Target: Fermi velocity of AlNi (CsCl type) equal to 9.647 ×10⁵ m/s within 0.004 ×10⁵ m/s, varying shear strain between [110] and [001]. Method HSE06, code unnamed. There are no runs outside 0, +1.5, +3 and +4.5 %, so intermediate settings cannot be checked.

At 0 % the result is 9.603 ×10⁵ m/s.

Result of the first run is too low, and it was taken at the outermost setting. The search therefore continues on the only side left, with +1.5 %, giving 9.620 ×10⁵ m/s.

The last two runs, joined by a straight line, reach the target at roughly +3.9 %. At +4.5 %, the nearest possible setting, the result is 9.687 ×10⁵ m/s.

A straight-line estimate through the last two runs gives about +2.7 %. Running the nearest setting, +3 %, yields 9.648 ×10⁵ m/s.

That is close enough to 9.647 ×10⁵ m/s to be within the tolerance, so no further runs are needed.

For reference, here are the runs in the sequence they were done.

```
strain (%)  mean Fermi velocity (×10⁵ m/s)
0                                    9.603
1.5                                  9.620
4.5                                  9.687
3                                    9.648
```